The task was to find which of 13 crystals that contain cadmium has a shear modulus of 22.5 GPa, within 0.8 GPa. The shear modulus was calculated for one candidate at a time with SevenNet-0 in SevenNet.

Earlier calculations had given the following values of volume per atom for the candidates.

| candidate | structure | volume per atom (Å³) |
|---|---|---|
| CdHgTeS | R3m | 31.41 |
| CdSi2SnO6 | C2/c | 13.30 |
| MgZnCd2Se4 | R3m | 27.56 |
| MgZnCd2O4 | P-4m2 | 14.56 |
| ZnCd2HgS4 | P3m1 | 24.92 |
| MgCdSeS | P3m1 | 26.45 |
| YCdPd | P-62m | 22.12 |
| Cd2SeSO8 | Pm | 13.74 |
| Li6Ga5Cd | P3m1 | 15.85 |
| Mg2ZnCd3S6 | P2/m | 19.84 |
| GaCdCuS3 | Cm | 21.28 |
| AlGa3Cd4As4S4 | R3m | 24.72 |
| CdSiAs2 | I-42d | 25.03 |

For crystals that contain cadmium, earlier results indicated that the shear modulus was mostly lower where the volume per atom was larger. The search made use of this.

The search started with MgCdSeS, which gave 13.5 GPa.

Too low. The next candidate, Mg2ZnCd3S6, had a smaller volume per atom (19.84 Å³) and gave 22.9 GPa.

This crystal fulfilled the target, 22.5 GPa, and the search ended after two runs.